**Searching crystals that contain aluminium for a chosen band gap**

We have 11 crystals that contain aluminium and want one with a band gap of 2.188 eV, give or take 0.100 eV. Each candidate gets its own LDA calculation in FLEUR MaX-R8.1. A prior relaxation with PBE fixes the crystal structures used here. We already know the mean atomic mass for all candidates. Here are the values.

```
candidate         structure  mean atomic mass (u)
AlGaCu2S4             P-3m1                 44.00
LaAlO3     cubic perovskite                 42.78
LaAl2BiO6             P-3m1                 49.78
Sr2TaAlO6             Fm-3m                 47.92
Al5AuW2              P4/mmm                 87.44
AlGa2InO6                R3                 37.72
Ga3AlN4                P3m1                 36.52
MnAl2Ni              P4/mmm                 41.90
TiTaAl4                Imma                 56.12
AlSb              rock salt                 74.37
AlInBi2                R-3m                139.94
```

Earlier results for crystals that contain aluminium show that those with a higher mean atomic mass mostly have a smaller band gap. This trend guides the choice of candidates.

1. AlGaCu2S4 goes first, with a band gap of 0.746 eV.
2. Too low. We turn to Ga3AlN4, whose mean atomic mass is lower at 36.52 u, and obtain 2.147 eV.

With that, the search finds its crystal and ends.